Screening crystals that contain gallium for a set formation energy

Which of 11 crystals that contain gallium has a formation energy of −0.4839 eV/atom, within 0.0800 eV/atom? We calculate the formation energy of one candidate at a time with PBEsol in VASP 6.6.1.

Below, each candidate appears with its known mean atomic mass.

```
candidate,mean atomic mass (u)
LaSc2GaO6 (R3),39.5
Ga3In3Sb2As4 (P3m1),91.4
Ga2In2Sb3As (Pmm2),101.2
Ga6InSb5P2 (R3m),86.0
Ga5B2N7 (R3m),33.4
GaCuSiO4 (C2/m),32.2
AlGaIn2Sn8P4 (P-6m2),87.5
Ti4Al3Ga (Cmmm),42.8
Ba2LiGaO4 (P4/mmm),51.9
YGa2In3N6 (Amm2),54.7
Al3GaIn3P7 (R3m),50.9
```

The search draws on a trend in earlier results for crystals that contain gallium. Those with a higher mean atomic mass mostly show a higher formation energy.

Ga3In3Sb2As4 goes first, with a formation energy of −0.1506 eV/atom. That is too high, so we pick a crystal with a lower mean atomic mass: Ga6InSb5P2, with 86.0 u. It gives −0.1130 eV/atom. The result for Ga6InSb5P2 moves away from the target, against the rule of thumb, so the mean atomic mass is not all that counts. The search continues. Since the value lies above the target, we choose YGa2In3N6 for its lower mean atomic mass, 54.7 u. Its result is −0.2315 eV/atom. To bring the value down, we try Al3GaIn3P7, with a mean atomic mass of 50.9 u, which is lower. It returns −0.3608 eV/atom. Since the value lies above the target, we choose Ti4Al3Ga for its lower mean atomic mass, 42.8 u. Its result is −0.4425 eV/atom. This is the crystal the search is after, found after five runs.